A value of the biaxial strain in the (0001) plane is sought for which AlBAs2 (R3m) has a basal-plane lattice thermal conductivity at 300 K of 76.05 W/(m K), within 1.00 W/(m K). The basal-plane lattice thermal conductivity at 300 K is calculated with PET-MAD-S 1.6+D3(BJ) using UPET 0.3.1. The available settings are restricted to -1, 0, +1 and +2 %.

Starting at 0 %, the calculation yields 81.56 W/(m K). Too high a value is obtained, and with one run alone the direction cannot be judged. A second run at -1 % gives 91.05 W/(m K).

From a straight line through the two latest points, the target is expected at about +0.6 %. A run at +1 %, the nearest possible setting, gives 76.10 W/(m K). The tolerance is met, and no further runs are needed. In all, three runs were made.